**Finding the biaxial strain in the (0001) plane at which Sb2TeSeS (R3m) reaches a chosen band gap**

The aim here is to find the biaxial strain in the (0001) plane at which the band gap of Sb2TeSeS (R3m) reaches 0.51 eV, within 0.01 eV. This is done with calculations using PBE+D3(BJ) in CP2K. Calculations can only be carried out at the following settings: -0.75, 0, +0.75 and +1.5 %.

The first run, at 0 %, gives 0.43 eV.

Because the result is too low and the direction is not yet known, a second run is made at -0.75 %. This gives 0.51 eV. Since this lies within the tolerance, no further runs are needed.